Finding the pressure at which CuAgCl2 (P-4m2) reaches a target lattice parameter a

To find the pressure that gives CuAgCl2 (P-4m2) a lattice parameter a of 3.5108 Å (within 0.0100 Å), I ran a series of PBEsol calculations in VASP. The set of settings is fixed at 0, 1, 2, 3 and 4 GPa, and runs outside that set are not possible.

Starting at 0 GPa, the calculation gives 3.8009 Å. Here it helps to recall that pressure usually shortens the lattice parameters. The value is currently too high, so the next run uses 1 GPa and gives 3.7363 Å. The linear estimate from the last two runs is about 4.5 GPa. The nearest setting I can use is 4 GPa, and it gives 3.5161 Å. That counts as a match for the target, and the search is finished after three runs.

To keep track, this table collects each run mentioned above in chronological order.

| pressure (GPa) | a (Å) |
|---|---|
| 0 | 3.8009 |
| 1 | 3.7363 |
| 4 | 3.5161 |